A crystal with a minimum direct gap of 4.186 eV, to within 0.200 eV, is to be found among 13 crystals that contain silicon. Each candidate is calculated in turn with PBEsol in VASP.

The volume per atom of each candidate, known from earlier calculations, is listed in the following table.

```
candidate,structure,volume per atom (Å³)
ZrPtSi,half-Heusler,18.7
Sr2Si,antifluorite,35.8
Sr4AlGa3Si4H4,P3m1,18.2
SnSiO4,Cmmm,10.0
Si3SnO8,Fmm2,20.1
Al4SiSnO10,Amm2,10.2
Si3GeAs4SeO,P1,23.1
YInSi2O7,C2,12.5
Cd3SiO5,P4/nmm,13.0
BeSiN2,Pna2_1,8.4
YAlSi2O7,C2,10.9
ZnSiP2,I-42d,18.7
Os4Si3Ge,R3,13.7
```

In the earlier results for crystals that contain silicon, the minimum direct gap was mostly smaller for crystals whose volume per atom is larger. This trend guided the order in which candidates were examined. Si3GeAs4SeO is calculated first. A minimum direct gap of 0.663 eV is obtained. Since the value is too low, a candidate with a smaller volume per atom is chosen. BeSiN2 (8.4 Å³) gives 5.109 eV. The straight line through the two latest results indicates a volume per atom of about 11.5 Å³. Among those left, YAlSi2O7, at 10.9 Å³, is nearest. It yields 4.856 eV. A straight line through the last two results puts the target at a volume per atom of about 17.5 Å³. Of the remaining candidates, Sr4AlGa3Si4H4 comes closest (18.2 Å³), and it gives 0.980 eV. A straight line through the last two results puts the target at a volume per atom of about 12.2 Å³. Of the remaining candidates, YInSi2O7 comes closest with 12.5 Å³, and it gives 3.621 eV. Outcome of the search: no match found. The interval from 10.9 Å³ to 12.5 Å³ in volume per atom was pointed to by the data and by the selection rule, and no untried candidate is located there. The closest value, 3.621 eV, belongs to YInSi2O7.